Screening films with (001) faces that contain sulfur for a chosen ionisation energy

With PBEsol in the unnamed code, the ionisation energy of 15 films with (001) faces that contain sulfur is calculated in turn to find one within 0.10 eV of 4.41 eV. Earlier calculations supply the following values of mean nearest-neighbour distance:

```
candidate       crystal structure                    film  mean nearest-neighbour distance (Å)
CaS(001)                rock salt                   8.5 Å                               2.7835
Zn2Sn2SO5(001)                  –  12 Å, S at the surface                               2.0021
BaTiS4(001)                  C2/c                  13.9 Å                               2.3103
CaSO4(001)                   Cmcm                  10.5 Å                               1.6231
WPbS4(001)                 I4_1/a                   3.9 Å                               2.3142
Li2SO4(001)                P2_1/c                   7.9 Å                               1.6017
Ti2SO3(001)                     –   9 Å, S at the surface                               1.8949
PbS(001)                rock salt                   8.9 Å                               2.8535
ThS2(001)                    Pnma                   8.6 Å                               2.7585
Bi2SO2(001)                  Pnnm                   7.6 Å                               2.2808
Ba2SrS3(001)                 Immm                  13.2 Å                               3.0010
KNa2SbS4(001)               I-42m                   3.9 Å                               2.5830
RuS2(001)                    Pa-3                  11.2 Å                               2.2211
Ti3S2O4(001)                    –   7 Å, S at the surface                               2.0098
Hf2SO3(001)                     –  10 Å, S at the surface                               2.1368
```

For films with (001) faces that contain sulfur, earlier results link a larger mean nearest-neighbour distance to lower values of ionisation energy in most cases, which guides the choice of candidate.

The search starts with RuS2(001): 5.08 eV. The value is too high, so WPbS4(001) is tried next for its larger mean nearest-neighbour distance of 2.3142 Å. It gives 5.96 eV. WPbS4(001) does not follow the rule of thumb: its result is further from the target. Other factors besides the mean nearest-neighbour distance play a part, and the search continues. Since the result is too high, Ba2SrS3(001) is chosen next for its larger mean nearest-neighbour distance of 3.0010 Å. Its calculated value is 3.77 eV. The last two results, joined by a straight line, suggest a mean nearest-neighbour distance of about 2.8003 Å. Among the rest, CaS(001) (2.7835 Å) is nearest. It gives 4.84 eV. A linear estimate from the last two results points to a mean nearest-neighbour distance of about 2.8709 Å. The nearest remaining candidate is PbS(001), at 2.8535 Å, which gives 4.43 eV. This crystal is the one looked for, found after five runs.